**Screening crystals of the WC type that contain niobium for a crystal with a given mean nearest-neighbour distance**

To find a crystal among 9 crystals of the WC type that contain niobium whose mean nearest-neighbour distance is 3.232 Å, within 0.030 Å, we run r2SCAN calculations in VASP for one candidate at a time.

Below we list the mean atomic mass of all candidates, which is already known.

| candidate | mean atomic mass (u) |
|---|---|
| NbAs | 84 |
| TiNb | 70 |
| NbS | 62 |
| YNb | 91 |
| NbAl | 60 |
| NbC | 52 |
| NbP | 62 |
| NbN | 53 |
| NbCo | 76 |

For crystals of the WC type that contain niobium, a higher mean atomic mass mostly goes with a larger mean nearest-neighbour distance, as earlier results show. We use this to choose among the candidates.

We begin with NbAl, which gives 2.867 Å.

This is too low, so we turn to a crystal with a higher mean atomic mass: NbCo, with 76 u. It gives 2.669 Å.

The result for NbCo moved away from the target, against the rule of thumb, so the mean atomic mass is evidently not all that matters. Being below the target, this points to a higher mean atomic mass, so we try YNb at 91 u. It yields 3.222 Å.

This is the crystal we wanted, and the search ended after three runs.